# Which share of Cd replaced by Mg brings CdO (rock salt) to the wanted bulk modulus

Here is how I looked for the share of Cd replaced by Mg that brings the bulk modulus of CdO (rock salt) to 171.5 GPa, within 1.0 GPa. All runs used r2SCAN in VASP 6.6.1. The setup allows runs at 0, 25, 50, 75 and 100 %, but not at any other setting.

Starting at 0 %, the calculation gave 148.3 GPa. After the first result came back too low at an end of the range, the search could only go one way. 25 % was next in line and returned 151.8 GPa. Since the last step moved toward the target without reaching it, I continued to 75 % and got 162.5 GPa. The step was in the right direction but too short, so the next run was at 100 %, giving 171.0 GPa. That was close enough, so the search ended after four runs.

For reference, here are all of these runs in a table, in the order they were done.

```
share replaced (%)  bulk modulus (GPa)
0                                148.3
25                               151.8
75                               162.5
100                              171.0
```